Determination of the pressure that sets the minimum direct gap of HgH4C3I2N (P-1)

The aim is to find the pressure at which HgH4C3I2N (P-1) has a minimum direct gap of 1.61 eV, within 0.05 eV. The minimum direct gap is calculated with r2SCAN+D3(BJ) in VASP. Runs are possible only at the following settings: 0, 2, 4 and 8 GPa.

The first run, at 0 GPa, gives 2.56 eV. Because the starting setting lies at the edge of the range and its result is too high, the remaining settings all lie on one side. Of these, 4 GPa is run next and yields 1.86 eV. The last step moved the value in the right direction but not far enough. The next run goes further, to 8 GPa, and gives 1.63 eV. That lies within the tolerance, so no further run is needed. Total: three runs.